A value of the shear strain between [001] and [110] is sought for which NbFeSb (half-Heusler) has a maximum zone-centre phonon frequency without LO shift of 280.3 cm⁻¹, within 0.7 cm⁻¹. The maximum zone-centre phonon frequency without LO shift is calculated with PBEsol using CP2K 2026.2. Runs are limited to the following settings: 0, +2.25, +4.5 and +6.75 %.

Starting at +2.25 %, the calculation yields 270.2 cm⁻¹.

As the result is too low and a single run does not indicate the direction, a second calculation is performed at +6.75 %, yielding 280.2 cm⁻¹.

The tolerance is met, and no further runs are needed. In all, two runs were made.